The question is this. At which pressure does the mean nearest-neighbour distance of YS (rock salt) reach 2.7256 Å, within 0.0009 Å? Calculations with PBEsol in Quantum ESPRESSO will answer it. The choice of setting is limited. A run can be made at 0, 0.5, 1 and 1.5 GPa only.

A first calculation at 1.5 GPa yields 2.7153 Å. The current value is too low. We recall that pressure usually brings the atoms closer together. This points to 0.5 GPa as the next setting, and the calculation gives 2.7236 Å.

The step was in the right direction but too small. The next setting is 0 GPa. There the value is 2.7280 Å. Neither 0 GPa nor 0.5 GPa gives a result within the tolerance, although the target of 2.7256 Å lies between them. No other setting lies in between. The closest result is 2.7236 Å, from 0.5 GPa. A straight line between the two points meets the target near 0.27 GPa.